Which of 9 films that contain tellurium has an ionisation energy of 4.9 eV, within 0.1 eV? The ionisation energy is calculated for one candidate at a time with WC in SIESTA 5.4.2. Structural relaxation was not part of these runs. It had been done before, with PBEsol. Earlier calculations give the band gap for every candidate, as the following table shows.

```
candidate           crystal structure    film  band gap (eV)
InTe(101)                      I4/mcm   5.4 Å          0.556
MgCd4Te2Se3(11-20)                R3m   6.6 Å          1.800
SnPb2TeSe2(100)                  Immm   4.3 Å          0.643
CaTe(001)                   rock salt  18.9 Å          1.728
MgCdTe2(11-20)                   P3m1   6.9 Å          2.423
In2TeC(11-20)                     R3m   5.9 Å          0.335
ZnCd2Te2Se(11-20)                P3m1   8.8 Å          1.601
ZnCdHgTe3(010)                   Imm2   6.7 Å          1.487
Al2TeC(11-20)                     R3m   9.1 Å          0.402
```

Earlier results for films that contain tellurium show that those with a larger band gap mostly have a higher ionisation energy. This guides the choice of the next candidate.

Candidate 1 is SnPb2TeSe2(100), giving 4.1 eV. The result lies below the target, which points to a larger band gap. The next candidate is MgCd4Te2Se3(11-20), with 1.800 eV, and it gives 5.5 eV. A straight line through the last two results puts the target at a band gap of about 1.304 eV. Of the remaining candidates, ZnCdHgTe3(010) comes nearest (1.487 eV), and it gives 5.1 eV. The search is concluded at this step. Given the rule that guided it and the values obtained, the band gap sought lies between 0.643 eV and 1.487 eV. Among the candidates that have not been tried, there is none in this range. For comparison, the closest result was that of ZnCdHgTe3(010), at 5.1 eV, after three runs in total.